Among 8 crystals of two elements, we look for one with a band gap of 0.622 eV within 0.080 eV, calculating candidates one at a time with MS-B86bl in VASP 6.6.1. The calculations use structures previously relaxed with r2SCAN+D3(BJ). For all candidates, the mean atomic mass is known beforehand and listed below.

| candidate | structure | mean atomic mass (u) |
|---|---|---|
| TaSe2 | R3m | 112.96 |
| GaS | P6_3/mmc | 50.89 |
| Bi3Se4 | R-3m | 134.69 |
| Ga2S3 | R-3m | 47.13 |
| CO2 | Cmce | 14.67 |
| SiS | Cmc2_1 | 30.07 |
| Te2C | Cmce | 89.07 |
| Se2C | Cmce | 56.65 |

Among crystals of two elements, a higher mean atomic mass has mostly gone with a smaller band gap in earlier results. The choice is guided by this.

The first candidate, TaSe2, gives 0.000 eV.

The value falls short of the target, so Te2C, with a lower mean atomic mass of 89.07 u, comes next and gives 0.605 eV.

This is the crystal sought, and the search ends.